Calculations with r2SCAN in VASP 6.6.1 are used to find the pressure at which ZrTiNb4N6 (C2) has a lattice parameter b of 9.18 Å, to within 0.01 Å. At settings other than 0, 3, 6 and 9 GPa, no runs could be done.

Starting at 0 GPa gives a value of 9.21 Å. Up to this point the value was too high. It is known that pressure usually shortens the lattice parameters, so the search moved to 3 GPa and obtained 9.18 Å. The difference from the target is within the tolerance, and the search was complete after two runs.